A crystal of required band gap on the k-point mesh, sought among crystals that contain sodium

This entry seeks a crystal with a band gap on the k-point mesh of 1.52 eV, within 0.06 eV, among 10 crystals that contain sodium. Each candidate is calculated in turn with PBE+U, using VASP. Gaps under 0.1 eV are given as zero.

The following table gives, for each candidate, the formation energy as found in earlier calculations.

```json
[
  {"candidate": "NaV6O15F", "structure": "Amm2", "formation energy (eV/atom)": -2.22},
  {"candidate": "NaLa4FeO8", "structure": "Cmmm", "formation energy (eV/atom)": -3.14},
  {"candidate": "K4Na2Co2O5", "structure": "P4_2/mnm", "formation energy (eV/atom)": -1.37},
  {"candidate": "NaV2Cr3O8", "structure": "Cm", "formation energy (eV/atom)": -2.35},
  {"candidate": "Na2Mn3O7", "structure": "P-1", "formation energy (eV/atom)": -1.95},
  {"candidate": "NaLiV4O8", "structure": "P-1", "formation energy (eV/atom)": -2.45},
  {"candidate": "Na2Gd2Ti3O10", "structure": "I4/mmm", "formation energy (eV/atom)": -3.34},
  {"candidate": "BaNaNiF6", "structure": "P-31c", "formation energy (eV/atom)": -2.97},
  {"candidate": "Na2VO3", "structure": "Pnma", "formation energy (eV/atom)": -2.27},
  {"candidate": "RbNa2Ni3F9", "structure": "P6_3/mmc", "formation energy (eV/atom)": -2.57}
]
```

For crystals that contain sodium, earlier calculations indicate that the band gap on the k-point mesh is mostly smaller where the formation energy is higher. The selection of candidates follows this trend. For RbNa2Ni3F9, the first candidate, the band gap on the k-point mesh comes out at 5.35 eV. The result exceeds the target. The next candidate is therefore K4Na2Co2O5, whose formation energy is higher at −1.37 eV/atom, and it yields 1.29 eV. With the result below the target, Na2Mn3O7 follows, having a formation energy of −1.95 eV/atom, which is lower. Its result is 1.54 eV. As the value meets the target of 1.52 eV within the tolerance, the search ends with this crystal.